Using PBEsol in VASP, runs at several settings of the share of Si replaced by C are made until the shear modulus of Si (diamond) lies within 3 GPa of 70 GPa. Calculations are available only at 0, 12.5, 50, 75 and 100 %.

The first run, at 0 %, gives 62 GPa.

The first run sat at the limit of the available settings and fell short of the target. The next run, with 50 %, gives 187 GPa.

The target lies between the results at 0 % and 50 %, so the next run is at 12.5 %, between the two. It gives 70 GPa.

The target value 70 GPa is reached within the tolerance, which ends the search.

All runs from this section are summarized below in chronological order.

| share replaced (%) | shear modulus (GPa) |
|---|---|
| 0 | 62 |
| 50 | 187 |
| 12.5 | 70 |